The aim is to locate the biaxial strain in the (001) plane for which the strain normal to the plane of HfMoO5 (Pm) comes to 1.7 % within 0.1 %, using PET-OMat-S+D3(BJ) in UPET 0.3.1. The choice is restricted to -3, -1.5, +1.5 and +3 %, since those are the only settings at which runs can be made.

A first calculation at +1.5 % comes out at -0.5 %.
The value so far is too low, and since a crystal that is stretched in a plane usually gets thinner across it, the next setting to try is -3 %, which gives 1.7 %.
That falls within the tolerance, so no further runs are needed.